Screening films with (001) faces that contain carbon for a target surface energy

Here we look for a crystal among 11 films with (001) faces that contain carbon with a surface energy of 0.91 J/m², within 0.04 J/m², calculating the surface energy with r2SCAN in VASP candidate by candidate.

Here are the candidates together with their mean nearest-neighbour distance, as found in earlier calculations.

| candidate | crystal structure | film | mean nearest-neighbour distance (Å) |
|---|---|---|---|
| TiTa2C3(001) | Immm | 4.7 Å | 2.164 |
| NbC(001) | rock salt | 8.9 Å | 2.139 |
| ZrC(001) | rock salt | 11.7 Å | 2.308 |
| LaC2(001) | I4/mmm | 13.1 Å | 1.714 |
| Nb3CN2(001) | Immm | 9.4 Å | 2.124 |
| TaC(001) | rock salt | 6.7 Å | 2.161 |
| Ti3CN2(001) | I4/mmm | 12.7 Å | 2.093 |
| MgC2(001) | I4/mmm | 16.9 Å | 1.565 |
| VC(001) | rock salt | 16.5 Å | 2.028 |
| TiC(001) | rock salt | 6.4 Å | 2.128 |
| Ta2NbC3(001) | Cmcm | 8.9 Å | 2.132 |

Among films with (001) faces that contain carbon, a larger mean nearest-neighbour distance has mostly gone with a higher surface energy in earlier results. That is a useful guide for picking the next candidate.

1. Starting with ZrC(001), the calculation gives 1.72 J/m².
2. Too high. Moving to a smaller mean nearest-neighbour distance, the next choice is Nb3CN2(001) (2.124 Å), which yields 1.97 J/m².
3. Against the rule of thumb, Nb3CN2(001) ends up further from the target. Clearly the mean nearest-neighbour distance is not the only thing that matters here, so the search continues. To bring the value down, a crystal with a smaller mean nearest-neighbour distance is needed. LaC2(001), with a mean nearest-neighbour distance of 1.714 Å, gives 0.89 J/m².

This is the crystal that was being looked for, so the search ends here.